Finding the pressure that gives CuScO2 (R-3m) a chosen density

We look for the pressure at which CuScO2 (R-3m) has a density of 4.753 g/cm³. A result within 0.010 g/cm³ of this counts as a match. All runs use PET-OMAD-S+D3(BJ) in UPET. It helps to know from the start that runs are possible only at 0, 2.5, 5 and 7.5 GPa and at no setting in between.

The first run, at 2.5 GPa, gives 4.834 g/cm³.

At this point the result is too high. Here a basic fact helps us: pressure raises the density. Following it, we choose 0 GPa for the next run and obtain 4.752 g/cm³.

This is close enough to the target of 4.753 g/cm³, so the search ends after two runs.